## Selecting from crystals of three elements by minimum direct gap

The question is which of 12 crystals of three elements has a minimum direct gap of 0.96 eV, within 0.06 eV. The minimum direct gap is calculated for one candidate at a time with r2SCAN+D3(BJ) in VASP. The table below gives the known mean atomic mass of every candidate.

| candidate | mean atomic mass (u) |
|---|---|
| BiSbTe3 (P2/m) | 142.7 |
| InSiTe3 (P-31m) | 105.1 |
| Cd2SeS (P-4m2) | 84.0 |
| MgZnO2 (P-6m2) | 30.4 |
| MgGeH6 (R-3) | 12.9 |
| Bi2Te2Se (Cm) | 150.4 |
| B2PN (Pmc2_1) | 16.7 |
| GaB7P8 (Pmm2) | 24.6 |
| Ga4Sb3P (P-43m) | 84.4 |
| Al2SbAs (P-4m2) | 62.7 |
| MoSeS (Pm) | 69.0 |
| MgSn3O4 (Pmm2) | 55.6 |

The choice of the next candidate is guided by earlier results for crystals of three elements, in which a higher mean atomic mass is mostly accompanied by a smaller minimum direct gap. The first crystal taken up is BiSbTe3, and its minimum direct gap is found to be 0.47 eV. As the value is too low, a candidate with a lower mean atomic mass is selected, namely InSiTe3, with 105.1 u. Its result is 0.96 eV. This crystal is therefore the one sought, and the search ends here.